This section seeks, among 13 crystals that contain sulfur, a crystal whose minimum direct gap equals 8.0 eV to within 0.1 eV, with each candidate calculated in turn using LAK as implemented in VASP.

For all candidates the mean atomic mass is known in advance, as the following table shows.

| candidate | structure | mean atomic mass (u) |
|---|---|---|
| KYSO | Pmm2 | 44.0 |
| OsS2 | Pa-3 | 84.8 |
| ZnPb3Se2S2 | P3m1 | 113.6 |
| BeSO4 | I-4 | 17.5 |
| YCuS2 | P-4m2 | 54.1 |
| SrMgS2 | R-3m | 44.0 |
| CsLiSO | P3m1 | 47.0 |
| Zn2SeS | P3m1 | 60.4 |
| SnPb3S4 | C2/m | 108.6 |
| ZnPbS2 | R-3m | 84.2 |
| GaAgSeS | I2_12_12_1 | 72.2 |
| HfPbSO2 | P4/mmm | 89.9 |
| SrS | rock salt | 59.8 |

The choice of candidates is guided by earlier results for crystals that contain sulfur, in which the minimum direct gap is mostly smaller where the mean atomic mass is higher. The first candidate is HfPbSO2, and its minimum direct gap is calculated to be 2.3 eV. The result is too low, so a candidate with a lower mean atomic mass is needed, and BeSO4, at 17.5 u, gives 8.0 eV. It follows that this is the crystal being looked for, found after two runs.